At which biaxial strain in the (001) plane does the mean nearest-neighbour distance of MgF2 (rutile) reach 1.977 Å, to within 0.002 Å? Calculations with PET-MAD-S 1.6+D3(BJ) in UPET 0.3.1 can answer that. The search is confined to -1, -0.5, 0, +0.5 and +1 %, as these are the only settings at which runs can be made.

The first run, at 0 %, gives 1.968 Å. The result so far is too low, and physics points the way: stretching a crystal usually moves its atoms apart. Moving accordingly to +1 % gives 1.987 Å.

Drawing a straight line through the last two results points to roughly +0.47 %. The closest setting on offer, +0.5 %, yields 1.978 Å. That meets the target within the tolerance, so no further runs are needed.

Laid out in order, the runs described above look like this.

```
strain (%)  mean nearest-neighbour distance (Å)
0                                         1.968
1                                         1.987
0.5                                       1.978
```